Target for ZnSe (wurtzite): lattice parameter c of 6.6501 Å, tolerance 0.0300 Å. The setting varied is share of Zn replaced by Hg. Calculations use MACE-MPA-0 in MACE. We can compute at 0, 25, 50, 75 and 100 %, and at no setting in between.

The first calculation, at 100 %, returns 7.2483 Å. Too high on the first run, which already used an extreme setting. The search can only continue on the opposite side. 50 % gives 6.9543 Å.

The step went the right way but too little. At 0 % the result is 6.6496 Å. Close enough to the target of 6.6501 Å. Search finished.